The question was at which thickness of a film with (001) faces the band gap of BeO (P4_2/mnm) would reach 5.42 eV, within 0.02 eV. Calculations with PBE+D3 in GPAW 26.7.0 were used to answer it. Before these calculations, the structures had been relaxed with a different method, PBEsol. Calculations could be performed at 4, 6.7, 9.4 and 12.1 Å, and at these settings alone.

At 12.1 Å, the first calculation yielded 5.49 eV. The first run used the extreme setting at one end of the available range, and its value was already too high. Only settings on one side of it could therefore bring the value down, and the next run used 9.4 Å, which gave 5.43 eV. It fell within the tolerance, so the search stopped at this point.